Which share of Ga replaced by Al brings the lattice parameter c of Ga5Sb4As (Cm) to 10.4753 Å? We accept anything within 0.0040 Å. To find out, we run PBEsol in VASP 6.6.1. The catch is that runs exist for 0, 20, 60, 80 and 100 % and for nothing in between.

First try: 100 %. That gives 10.5106 Å.

With the extreme setting yielding an excessive value in the first run, the remaining candidates all lie on a single side. The subsequent calculation at 60 % returns 10.4772 Å.

That result falls inside the tolerance. The search ends here, with two runs in total.